The aim is to find, among 14 crystals of four elements, one with a minimum direct gap of 0.82 eV (tolerance 0.10 eV). Each candidate is calculated in turn with r2SCAN in the unnamed plane-wave code.

The formation energy of each candidate is known from earlier calculations and listed below.

| candidate | formation energy (eV/atom) |
|---|---|
| BaHf2PbO6 (Imm2) | -3.204 |
| LaAl2AsO6 (R32) | -2.689 |
| MgZnCdTe3 (P3m1) | -0.711 |
| Al5As2P2N (R3m) | -0.617 |
| YAl2GaN4 (I4/mmm) | -0.949 |
| Al2Ga5InN8 (P-42m) | -0.791 |
| Pb4Te2SeS (P4/mmm) | -0.530 |
| Zr2GeSnO8 (I-42m) | -2.729 |
| Ga2CuAuS4 (I-4) | -0.593 |
| YAl2InO6 (Cm) | -2.906 |
| ZnSnAsP (R3m) | -0.231 |
| TaNb2BiO10 (Amm2) | -2.275 |
| MgZn2CdO4 (Amm2) | -1.773 |
| Al2GaBiSb4 (P-4m2) | -0.071 |

Following earlier results for crystals of four elements, in which a higher formation energy mostly came with a smaller minimum direct gap, the choice is made accordingly.

We start with YAl2GaN4, which gives 2.29 eV. Too high. Next is Al2GaBiSb4, with the higher formation energy of -0.071 eV/atom, giving 0.68 eV. A straight line through the last two results puts the target at a formation energy of about -0.147 eV/atom. Closest among those left is ZnSnAsP (-0.231 eV/atom), which gives 0.24 eV. The result for ZnSnAsP went against the expected trend, so factors besides the formation energy matter. The search goes on. Since the value is too low, we pick Al2Ga5InN8 with its lower formation energy (-0.791 eV/atom) and obtain 2.27 eV. The last two results, joined by a straight line, suggest a formation energy of roughly -0.391 eV/atom. The remaining candidate nearest to it, Pb4Te2SeS at -0.530 eV/atom, yields 0.31 eV. A linear estimate from the last two results points to a formation energy near -0.598 eV/atom, so we take Ga2CuAuS4 (-0.593 eV/atom), the nearest remaining, and get 0.81 eV. The result is within tolerance, so this is the crystal sought, and the search ends after six runs.